Selection from crystals that contain selenium by maximum zone-centre phonon frequency without LO shift

Among 10 crystals that contain selenium, a crystal with a maximum zone-centre phonon frequency without LO shift of 333.17 cm⁻¹ within 10.00 cm⁻¹ is sought. The candidates are calculated one after another with LDA in VASP 6.6.1. Values of the mean nearest-neighbour distance are available from earlier calculations for all candidates and are collected in the table below.

| candidate | mean nearest-neighbour distance (Å) |
|---|---|
| Cd2TeSe (P3m1) | 2.65 |
| Zn3Hg2Te4Se (Imm2) | 2.62 |
| PtSe2 (CdI2 type) | 2.51 |
| ZnGa2Se2S2 (Cmm2) | 2.32 |
| CeSeO (half-Heusler) | 2.68 |
| WSe3 (P4/mbm) | 2.29 |
| SrWSeO2 (P4/mmm) | 2.27 |
| LaSe (rock salt) | 2.99 |
| TaSeN (P2_1/c) | 2.22 |
| Cd2SeS (P3m1) | 2.53 |

Earlier results indicate that, within crystals that contain selenium, the maximum zone-centre phonon frequency without LO shift mostly falls as the mean nearest-neighbour distance rises: those with a larger mean nearest-neighbour distance have a lower maximum zone-centre phonon frequency without LO shift. The search was directed on this basis.

The first candidate is PtSe2, for which a maximum zone-centre phonon frequency without LO shift of 219.93 cm⁻¹ is obtained.

This result is too low, so a crystal with a smaller mean nearest-neighbour distance is taken next: ZnGa2Se2S2, with a mean nearest-neighbour distance of 2.32 Å. It gives 334.85 cm⁻¹.

This crystal meets the target within the tolerance and is thus the one being looked for.